We want the pressure that brings the volume per atom of AuSbPBr (P3m1) to 24.228 Å³, with a tolerance of 0.050 Å³. To find it, we run calculations with PBE+D3(BJ) in VASP at several settings. The available settings are limited to 0, 0.5, 1 and 2 GPa.

At 0 GPa, the first calculation gives 25.344 Å³. So far the result is too high. Here it helps that pressure lowers the volume per atom. Following that, we move to 0.5 GPa, which gives 25.040 Å³.

The last two runs define a straight line that meets the target at around 1.84 GPa. At 2 GPa, the closest setting, we get 24.249 Å³. That is within the tolerance of the target, so no further runs are needed.